At which pressure would the band gap of Al2Ga6TeSe7 (P3m1) come to 0.214 eV, within 0.030 eV? This was determined by r2SCAN calculations in GPAW 26.7.0. These calculations started from structures that had already been relaxed with r2SCAN+D3(BJ). The set of settings at which runs could be made was restricted to 0, 2, 4 and 8 GPa.

At 0 GPa, the first run gave 0.861 eV. A value that was too high came from the first run, which had used the setting at the end of the range. The search therefore continued with 2 GPa on the only side left, and this run gave 0.673 eV. Following a straight line through the last two points, the target was expected at about 6.9 GPa. The next run, at 8 GPa, gave 0.235 eV. This met the tolerance, and no further runs were needed. In total, three runs were made.